Using PBEsol in VASP, we search for the strain along [11-20] under uniaxial stress at which the transverse strain of MgZnO2 (R-3m) equals −0.15 %, give or take 0.03 %. Calculations are available only at -1, -0.5, +0.5 and +1 %, so the answer has to be one of these settings.

The search opens with a run at −1 %, which gives 0.27 %. −0.5 % is the next choice: the value is too high, and a crystal that is stretched in one direction usually shrinks across it. It yields 0.13 %. The linear estimate from the last two runs is about +0.50 %. The nearest setting we can use is +0.5 %, giving −0.13 %. This is within the tolerance, so the search ends here.

All of the calculations mentioned so far appear below, listed in the order in which they were run.

| strain (%) | transverse strain (%) |
|---|---|
| −1 | 0.27 |
| −0.5 | 0.13 |
| 0.5 | −0.13 |